This search asks which pressure gives Si7Ge (Amm2) a volume per atom of 18.946 Å³, to within 0.050 Å³. Each step is an LDA calculation in CP2K 2026.2. Only the settings 0, 1.5, 3, 4.5 and 6 GPa are available for calculation.

At 0 GPa, the calculation returns 19.811 Å³. The current value is too high. It is known that pressure lowers the volume per atom, so the search shifts to 3 GPa and finds 19.227 Å³. A straight line through the last two runs reaches the target at about 4.4 GPa. The nearest available setting is 4.5 GPa, and it gives 18.966 Å³. That is within the tolerance, so the search stops here.